# Locating a target static permittivity among crystals that contain beryllium

The question is which of 11 crystals that contain beryllium has a static permittivity of 9.50, within 0.20. The static permittivity is calculated with PBEsol in VASP, one candidate at a time. The minimum direct gap of each candidate, known from earlier calculations, is listed below.

\begin{tabular}{lrr}
\hline
candidate & structure & minimum direct gap (eV) \\
\hline
BeSeO4 & I-4 & 4.5 \\
ZnBe2CdO4 & Pm & 1.4 \\
Be4Te3Se & P-43m & 1.8 \\
Be2InCuS4 & I-42m & 1.7 \\
Be2GaCuS4 & I-42m & 2.4 \\
Be2AlCuS4 & I-42m & 2.3 \\
KBe2BO3F2 & R-3c & 6.2 \\
BeMoO4 & F-43m & 4.2 \\
Zn3BeS4 & P3m1 & 2.6 \\
Zn2BeSe2S & P3m1 & 1.9 \\
ZnBeS2 & R3m & 3.2 \\
\hline
\end{tabular}

Earlier results for crystals that contain beryllium show that those with a larger minimum direct gap mostly have a lower static permittivity. The choice of candidate follows this rule.

The search starts with KBe2BO3F2, which gives 5.74. This result is too low, so a crystal with a smaller minimum direct gap is taken next: ZnBeS2, with a minimum direct gap of 3.2 eV. It gives 8.28. A linear estimate from the last two results places the target near a minimum direct gap of 1.8 eV. The closest remaining candidate is Be4Te3Se (1.8 eV), which gives 8.48. Since the result is too low, ZnBe2CdO4 is taken next, with its smaller minimum direct gap of 1.4 eV. It gives 10.73. A straight line through the last two results puts the target at a minimum direct gap of about 1.6 eV. Of the crystals left, Be2InCuS4 comes nearest, at 1.7 eV, and gives 9.63. This crystal is therefore the one sought, found after five runs.